Searching sheets that contain tellurium for a target electron affinity

Among 15 sheets that contain tellurium, which reaches an electron affinity of 3.859 eV to within 0.040 eV? Calculations with VASP at the r2SCAN+rVV10 level, one crystal at a time, decide it. Prior to these runs, each structure was relaxed with PBE+D3(BJ).

Below are the band gaps of the candidates, as found in earlier calculations.

| candidate | form | band gap (eV) |
|---|---|---|
| BiSb3Te6 | single layer | 1.004 |
| InTe | parallel, Te over Te | 1.519 |
| Hf2TeSe3 | single layer | 0.240 |
| MnBiSbTe4 | 2 layers | 0.546 |
| Sb2TeSe2 | single layer | 1.081 |
| Bi2Te2S | 3 layers | 0.596 |
| Sb4Te3S3 | 2 layers | 0.424 |
| MnBi2Te4 | parallel, Te over Te | 0.843 |
| Bi2SbAsTe5Se | single layer | 0.717 |
| MoTe2 | turned 180°, Te over a hollow | 1.135 |
| MnBi2Te2Se2 | 2 layers | 1.122 |
| W2TeSe3 | 2 layers | 1.135 |
| Sb2Te2O | 2 layers | 0.515 |
| Sc2Te3 | single layer | 0.703 |
| Bi2TeSe2 | 3 layers | 0.890 |

Earlier results show that, for sheets that contain tellurium, the electron affinity is mostly smaller when the band gap is larger. This guides which candidate comes next. For Hf2TeSe3, the first candidate, the result is 5.072 eV. Since the value is too high, we pick MoTe2 with its larger band gap (1.135 eV) and obtain 3.866 eV. That is within tolerance. This crystal is the one looked for, and the search ends.